Matching a required ionisation energy within films that contain aluminium

The ionisation energy of 9 films that contain aluminium is calculated one candidate at a time, with PBEsol in the unnamed plane-wave code, until one reaches 5.7 eV within 0.1 eV. Earlier calculations provide the band gap listed below for each candidate.

```
candidate          crystal structure    film  band gap (eV)
GaAlN2(100)                    P-4m2  11.0 Å           1.99
AlGa3As2P2(010)                   Cm   3.9 Å           1.71
AlGa4SbAs4(010)                   Cm   4.1 Å           1.47
Al2InAs2P(100)                 I-4m2  10.1 Å           0.60
AlWO4(110)                      C2/m   9.7 Å           1.01
Al3InSb3As(11-20)                R3m  17.3 Å           0.45
AlN(110)                 zinc blende   9.3 Å           2.63
Al3Ga2Sb5(100)                    C2  14.6 Å           0.38
AlGa4P5(11-20)                   R3m   5.8 Å           0.33
```

Within films that contain aluminium, earlier results show band gap and ionisation energy mostly rising together, a larger band gap with a higher ionisation energy. This guides the search.

1. The search starts with Al3Ga2Sb5(100), which gives 4.6 eV.
2. The result lies below the target, so AlN(110) is tried next, as its band gap is larger (2.63 eV). It gives 5.7 eV.

The result is within the tolerance. This crystal is the one sought, found after two runs.